This section looks among 15 crystals of space group R-3 for one whose electronic permittivity lies within 0.100 of 4.300. Each candidate was calculated in turn with r2SCAN in the unnamed code. Earlier calculations give the band gap for every candidate, as shown below.

| candidate | band gap (eV) |
|---|---|
| CaTiO3 | 4.148 |
| CaLa2SiO6 | 4.715 |
| ZnGeO3 | 3.195 |
| CdTiO3 | 3.520 |
| La2AlInO6 | 4.908 |
| TiZnF6 | 4.630 |
| La2CdSiO6 | 4.438 |
| ZrZnF6 | 6.643 |
| MgSiSe3 | 1.118 |
| Al3GaO6 | 5.734 |
| HfZnF6 | 6.891 |
| SrHfO3 | 5.215 |
| LiNbO3 | 4.429 |
| KNbO3 | 4.421 |
| Ba2TaBiO6 | 2.912 |

Earlier results for crystals of space group R-3 show that those with a larger band gap mostly have a lower electronic permittivity, and I used this to guide the choice.

A first calculation for Ba2TaBiO6 gave 5.135. This is too high, so I turned to a crystal with a larger band gap: CdTiO3, whose band gap is 3.520 eV. It gave 5.177. Contrary to the rule, CdTiO3 took the value further from the target, which shows that the band gap alone does not decide. As the result was above the target, the next candidate needed a larger band gap. KNbO3, with 4.421 eV, gave 3.589. From the last two results, a linear estimate pointed to a band gap of about 4.018 eV. Among the remaining candidates, CaTiO3 was closest, with 4.148 eV, and its result was 4.358. With this result inside the tolerance, this crystal is the one sought, found after four runs.